Target minimum direct gap among crystals of space group P6_3/mmc

This page records a search among 10 crystals of space group P6_3/mmc for a minimum direct gap of 5.0 eV, within 0.1 eV. Each candidate is calculated in turn with PBE0@PBE in GPAW. The calculations were done on structures that had previously been relaxed with PBEsol. Known values of mean atomic mass for all candidates are given in the following table.

| candidate | mean atomic mass (u) |
|---|---|
| MgMoN2 | 37 |
| Rb3Sb | 95 |
| Li3Sb | 36 |
| LiNbS2 | 41 |
| K3Sb | 60 |
| LiO | 11 |
| SiGe | 50 |
| Al5C3N | 21 |
| Na3Sb | 48 |
| RbMgF3 | 33 |

For crystals of space group P6_3/mmc, earlier results indicate that the minimum direct gap is mostly smaller when the mean atomic mass is higher. This trend was applied when selecting candidates.

A first calculation for Rb3Sb yields 1.4 eV.

The result is below the target. K3Sb, whose mean atomic mass is lower (60 u), is calculated next, and 1.6 eV is obtained.

Too low a value is found, so the search moves to a lower mean atomic mass. For Li3Sb, with 36 u, 3.1 eV is obtained.

Since the value is too low, a lower mean atomic mass is looked for. Al5C3N (21 u) is chosen and gives 3.8 eV.

The value lies below the target, and a candidate with a lower mean atomic mass is taken: LiO (11 u), which gives 5.2 eV.

Search outcome: no match. According to the guiding rule and the values computed so far, the wanted crystal should have a mean atomic mass in the range 11 u to 21 u. No candidate left untested falls within this range. The closest value, 5.2 eV, was given by LiO.